Finding the pressure that gives KHf2BiO6 (Pmm2) a wanted band gap

At which pressure does the band gap of KHf2BiO6 (Pmm2) reach 3.371 eV, within 0.006 eV? We answer this with PBEsol calculations in PySCF. The choice is limited to 0, 2.5, 5, 7.5 and 10 GPa, the only settings at which runs can be made.

At 0 GPa, the first result is 3.271 eV. The first result, taken at an end of the range, was too low. That leaves settings on one side only, so we go on with 2.5 GPa, which yields 3.340 eV. Closer, but not there yet, so the next run goes on to 5 GPa: 3.356 eV. A linear estimate from the last two runs points to about 7.3 GPa, so we run at 7.5 GPa, the closest setting, and get 3.372 eV. This meets the target within the tolerance, and the search ends.